At what biaxial strain in the (100) plane does TiTaN (P4/nmm) reach a strain normal to the plane of -0.6 %, within 0.1 %? I addressed this with a series of PET-OMat-S calculations in UPET 0.3.1. Calculations can be carried out only at the following settings: -1, -0.5, +0.5 and +1 %.

I started the search at +0.5 %, which gave -0.4 %.
The value obtained so far was too high. Since a crystal that is stretched in a plane usually gets thinner across it, I chose +1 % as the next setting, which gave -0.9 %.
No available setting reached the target. The neighbouring settings +0.5 % and +1 % gave results on either side of -0.6 %, but neither fell within the tolerance. The closer of the two was +0.5 %, with -0.4 %, and a linear interpolation between them places the target at about +0.70 %.